### Finding the pressure that sets the mean nearest-neighbour distance of LaAgO2 (R-3m)

Target: a mean nearest-neighbour distance of 2.0582 Å for LaAgO2 (R-3m), within 0.0020 Å. Setting: pressure. Method: LDA in CP2K. Calculations are available only at 0, 2.5, 5 and 10 GPa.

Run one uses 0 GPa and gives 2.1066 Å. Because pressure usually brings the atoms closer together, a result that is too high points to 2.5 GPa. That setting gives 2.0931 Å. A straight line through the last two points meets the target near 9.0 GPa. We take 10 GPa, the nearest setting, which gives 2.0593 Å. This value is close enough to 2.0582 Å. The search is complete after three runs.